## Tuning the biaxial strain in the (0001) plane to reach a chosen volume per atom for Si3Sn2C (P3m1)

The exercise asked at which biaxial strain in the (0001) plane the volume per atom of Si3Sn2C (P3m1) reached 20.98 Å³, within 0.10 Å³. Calculations with PBEsol in Quantum ESPRESSO were used to answer it. Calculations were limited to the settings 0, +1.5, +3 and +4.5 %.

At 0 %, the first calculation gave 20.66 Å³. Given a value that was too low, and given that stretching a crystal usually gives it more volume, the search moved to +3 %. The calculation returned 21.65 Å³. Drawing a straight line through the last two results, we estimated the target at about +1.0 %. We ran at +1.5 %, the nearest available setting, and obtained 21.15 Å³. No setting met the target. The results for 0 % and +1.5 %, two neighbouring settings, bracketed 20.98 Å³, but both lay outside the tolerance. The nearest was +1.5 % at 21.15 Å³, and linear interpolation between them put the target at roughly +1.0 %.

The table below lists every run described above, in the order in which it was carried out.

| strain (%) | volume per atom (Å³) |
|---|---|
| 0 | 20.66 |
| 3 | 21.65 |
| 1.5 | 21.15 |